There are 10 crystals with the rock-salt structure. We need one with a minimum direct gap of 6.462 eV within 0.100 eV. Each candidate is run separately with PBE+D3 in CP2K. The table lists the known mean atomic mass of each candidate.

```
candidate  mean atomic mass (u)
BaO                        76.7
AgBr                       93.9
LiCl                       21.2
AgCl                       71.7
MgO                        20.2
CaO                        28.0
MgS                        28.2
RbCl                       60.5
KF                         29.0
SrO                        51.8
```

In earlier results for crystals with the rock-salt structure, mean atomic mass and minimum direct gap mostly move in opposite directions. A higher mean atomic mass points to a smaller minimum direct gap. The next candidate is picked on that basis. Run 1 is AgBr. The minimum direct gap comes out at 2.569 eV. Too low. We choose LiCl, with a lower mean atomic mass of 21.2 u. It gives 6.428 eV. This crystal fits the target 6.462 eV. The search ends here, after two runs.